### Finding the right thickness of a film with (11-20) faces for a chosen ionisation energy in HgCdTe2 (P3m1)

At which thickness of a film with (11-20) faces does the ionisation energy of HgCdTe2 (P3m1) reach 5.508 eV, within 0.010 eV? Calculations with rSCAN in VASP 6.6.1 can answer this. The crystal structures were relaxed beforehand with a different method, r2SCAN. Runs were possible at a fixed set of settings only. These were 4.6, 6.9, 9.2 and 11.5 Å.

The search begins at 6.9 Å, with a result of 5.571 eV.

The result is above the target. We need a second point to learn the direction. At 9.2 Å, we get 5.504 eV.

The target is reached, and the search ends after two runs.